Target: a lattice parameter b of 4.2368 Å ± 0.0200 Å for GeSn (Pmma). Runs with SevenNet-l3i5 in SevenNet vary the share of Sn replaced by Si until the target is met. Runs are possible only at 0, 25, 50, 75 and 100 %.

Starting at 50 %, the calculation returns 4.1041 Å.
That is too low. One run does not show which way to go, so a second run follows at 25 %. It gives 4.2415 Å.
That is within the tolerance. The search ends after two runs.